The pressure is varied until the density of CdCu4HgSn2Te8 (Amm2) equals 6.5 g/cm³ to within 0.1 g/cm³. Each run is a calculation with r2SCAN in VASP. Runs can be carried out at 0, 2, 4 and 8 GPa only.

Starting at 0 GPa, the value obtained is 6.3 g/cm³.
At this stage the result is too low. It is known that pressure raises the density. The search therefore moves to 2 GPa, where the calculated value is 6.5 g/cm³.
The result matches the target within the tolerance, and the workflow stops after two runs.